The aim is to find the pressure at which GaN (rock salt) has a volume per atom of 9.36 Å³, within 0.01 Å³. The volume per atom is calculated with PBEsol in the unnamed plane-wave code. The settings at which a run can be performed are -2, 0, 0.7, 3 and 7.5 GPa, and no intermediate values are available.

The search starts at 0 GPa, which gives 9.39 Å³.

So far the result is too high. It is known that pressure lowers the volume per atom. The next setting is therefore 0.7 GPa, and it yields 9.36 Å³.

This meets the target of 9.36 Å³ within the tolerance, and the search is complete after two runs.